Suppose a volume per atom of 10.890 Å³ is required, within 0.600 Å³. Which of 10 crystals of three elements provides it? We calculate candidates one at a time, using SevenNet with SevenNet-l3i5. The mean atomic mass of each candidate is already known and listed below.

```
candidate         structure  mean atomic mass (u)
MgGeO2               Cmc2_1                 32.23
LaAuSn               P6_3mc                151.53
Al5CoCu                  Cm                 36.77
TaNbSi4                Amm2                 64.37
Na6GeO                P-6m2                 28.32
Ta3AgO8                Pmmn                 64.89
PbSbO3     cubic perovskite                 75.39
TiV3O8                 Cmmm                 27.39
Rb2PtI6               Fm-3m                125.27
TiSnO4               I4_1/a                 38.43
```

For crystals of three elements, a higher mean atomic mass mostly goes with a larger volume per atom, as earlier results show. We use this to choose.

To start, we take LaAuSn, which gives 26.649 Å³.

Too high, then. Next is PbSbO3, whose mean atomic mass of 75.39 u is lower, and it yields 14.934 Å³.

Next, a linear estimate gives a mean atomic mass of about 49.11 u, and TiSnO4, with 38.43 u, is the closest candidate left. It gives 11.091 Å³.

Here we have found the crystal in question, and no further run is needed.